The biaxial strain in the (001) plane at which the in-plane stress of Fe2Co3Ni3 (P-4m2) reaches 1.254 GPa, within 0.300 GPa, is sought here by calculations with LDA in the unnamed code. The settings considered here are restricted to -1, -0.5, +0.5 and +1 %.

Starting at +1 %, the calculation gives 2.773 GPa. It is known that more stretching needs more tensile stress. With the current value too high, the calculation was therefore repeated at +0.5 %, which yielded 1.409 GPa. This lies within the tolerance, and the search was concluded after two runs.